# A prescribed in-plane stress for ZrO2 (P4_2/nmc) and the biaxial strain in the (110) plane required to reach it

The following question is considered: at which biaxial strain in the (110) plane is an in-plane stress of 3.4 GPa obtained for ZrO2 (P4_2/nmc), within 0.8 GPa? It is answered by calculations with PET-OMAD-S in UPET. The settings open to calculation are restricted to -2, -1, +1 and +2 %.

A first calculation is made at -2 %, giving -8.9 GPa.
The value obtained so far is too low. Since more stretching needs more tensile stress, the next run is made at -1 %, which gives -4.2 GPa.
A linear estimate from the last two runs places the target at about +0.6 %. The run is therefore made at +1 %, the nearest available setting, and yields 3.8 GPa.
Since this falls within the tolerance, the search is complete, three runs having been made.